**Finding a crystal with a set bulk modulus among crystals that contain magnesium**

The question is which of 11 crystals that contain magnesium has a bulk modulus of 93.35 GPa, within 5.00 GPa. I answer it by calculating the candidates one after another with PBEsol in VASP.

Earlier calculations already provide the formation energy of each candidate. I list these values here.

```
candidate          formation energy (eV/atom)
CaMg2Hg3O6 (C2/m)                     −1.6542
MgGeO2 (R-3m)                         −1.6987
Mg3ZnF8 (Immm)                        −3.2508
Mg4ZnO5 (I4/m)                        −2.5415
CaMg2 (P6_3/mmc)                      −0.1190
Y2MgS4 (spinel)                       −1.9241
Mg4Se3S (P3m1)                        −1.2645
Mg2Zn2Te3Se (Pm)                      −0.6290
Mg4ZnCdO6 (P-3m1)                     −2.2666
Mg2Zn2TeS3 (P3m1)                     −0.8832
Mg4Se3S (P-43m)                       −1.2595
```

Among crystals that contain magnesium, earlier results show that a higher formation energy mostly goes with a lower bulk modulus. I let this guide which candidate to try.

I started with Mg4ZnO5. Its bulk modulus comes out as 165.95 GPa. Since the result is too high, I moved to Mg4Se3S (P-43m), whose formation energy is higher at −1.2595 eV/atom. The result is 50.46 GPa. A straight line through the last two results puts the target at a formation energy of about −1.7356 eV/atom. Of the remaining candidates, MgGeO2 comes nearest (−1.6987 eV/atom), and it gives 137.93 GPa. From a linear estimate over the last two runs, the formation energy should be about −1.4749 eV/atom. The closest remaining candidate is CaMg2Hg3O6 at −1.6542 eV/atom, which gives 92.40 GPa. With this result, I have found the crystal I was looking for, after four runs.